We want the biaxial strain in the (001) plane at which Pb4SeS3 (Pm-3m) has a density of 7.650 g/cm³, give or take 0.020 g/cm³, and find it with PBE in Quantum ESPRESSO. Any answer must be taken from the settings that can actually be run, which are -1.2, 0, +1.2 and +2.4 %.

We start at 0 %, which gives 7.474 g/cm³.
As stretching a crystal usually lowers its density, and the result so far is too low, −1.2 % is tried next. It yields 7.637 g/cm³.
This meets the target of 7.650 g/cm³ within the tolerance, so no further runs are needed.